**Search over biaxial strain in the (001) plane for a target minimum direct gap of SrSiO3 (cubic perovskite)**

Target: a minimum direct gap of 3.71 eV (within 0.01 eV) for SrSiO3 (cubic perovskite). The biaxial strain in the (001) plane is varied and each setting is calculated with PBEsol in FLEUR MaX-R8.1. Before these calculations, all structures had been relaxed with HSE06. The entries for this crystal cover -1.5, -1, -0.5 and 0 % and no other settings.

At 0 %, the starting point, the result is 3.68 eV.

A value below the target at the end of the range leaves only one direction open. The run with -0.5 % comes next and gives 3.75 eV. The search ends without a setting that satisfies the tolerance. The results for the neighbours -0.5 % and 0 % lie on either side of 3.71 eV. The better of the two is 0 %, at 3.68 eV. Linear interpolation between them suggests a setting of about -0.21 %.